For GaAl3N4 (C2/m), the mean nearest-neighbour distance is to be brought to 1.8944 Å, within 0.0005 Å, by choosing the biaxial strain in the (001) plane. Calculations with SevenNet-0+D3(BJ) in SevenNet at different settings settle the question. Calculations are available only at -2, -1, 0, +1 and +2 %, so the answer has to be chosen from among these settings.

At −1 %, the first run gives a value of 1.8914 Å. As the value we have is too low, we use the fact that stretching a crystal usually moves its atoms apart to decide where to go next. This points to +1 %, for which the calculation gives 1.8968 Å. A straight line through the last two runs reaches the target at about +0.1 %. The nearest available setting is 0 %, which gives 1.8943 Å. Since this lies within the tolerance of the target value, we stop here, having made three runs in total.